### Share of Ge replaced by Si as a control on the mean nearest-neighbour distance of Ge3N4 (I-43d)

The aim here is to find the share of Ge replaced by Si at which Ge3N4 (I-43d) attains a mean nearest-neighbour distance of 1.7437 Å, to within 0.0008 Å. The mean nearest-neighbour distance is computed with r2SCAN in the unnamed code. No settings other than 0, 16.7, 50, 83.3 and 100 % were considered in the runs.

A first calculation at 83.3 % gives a value of 1.7457 Å.

This is too high, and a single run does not show which way to go, so a second run is made at 100 %. It gives 1.7436 Å.

The value falls within the tolerance, and the search stops here, having used two runs.

Between the calculated points, exactly 1.7437 Å corresponds to roughly 99.2 %.